## Effect of biaxial strain in the (010) plane on the band gap of SiGe2SnO8 (Immm), with a target value in view

Question: what biaxial strain in the (010) plane gives SiGe2SnO8 (Immm) a band gap of 2.164 eV, within 0.030 eV? The runs below use PBEsol as implemented in VASP 6.6.1. Runs are available at -2.4, -1.6, -0.8 and 0 % and at no other settings.

Starting at 0 %, I get 1.930 eV.

My first run used the setting at one end of the range, and its result came out too low. That leaves only settings on one side, so I ran -0.8 % next, which gives 2.090 eV.

Right direction, but too short a step. I continue to -1.6 % and get 2.252 eV.

The search ends without a match. Results for -1.6 % and -0.8 %, adjacent settings, fall on either side of 2.164 eV, and both are outside the tolerance. -0.8 % comes closest at 2.090 eV. Interpolating linearly between them, I estimate the target setting at about -1.17 %.